Which of 11 crystals of four elements has a transverse speed of sound of 3.676 km/s, within 0.100 km/s? The transverse speed of sound is calculated with MACE-MPA-0 in MACE, one candidate at a time. Earlier calculations give the mean nearest-neighbour distance of each candidate, listed in the table below.

| candidate | structure | mean nearest-neighbour distance (Å) |
|---|---|---|
| Th2SbIO2 | P4mm | 2.70 |
| Al2Cd3HgPd2 | Pm | 2.69 |
| LaNd3Zr4O14 | R-3m | 2.18 |
| Ba2AlSbO6 | Fm-3m | 2.17 |
| V2SiS2N2 | P-6m2 | 2.07 |
| Na2HgSiO4 | C222_1 | 1.89 |
| CuSiH2O4 | Pm | 1.37 |
| Mn5Co3NiPt | P4mm | 2.53 |
| SiGe3N4O2 | P1 | 1.74 |
| PtIr7SiGe7 | Cm | 2.47 |
| Cd4Hg2Te5S | P3m1 | 2.80 |

In earlier results for crystals of four elements, crystals with a larger mean nearest-neighbour distance mostly show a lower transverse speed of sound. That is the rule used here to select candidates. The search begins with Na2HgSiO4, whose transverse speed of sound is 2.067 km/s. With the value below the target, CuSiH2O4 is chosen for its smaller mean nearest-neighbour distance of 1.37 Å. It yields 3.691 km/s. That is within the tolerance, so this crystal is the answer, found after two runs.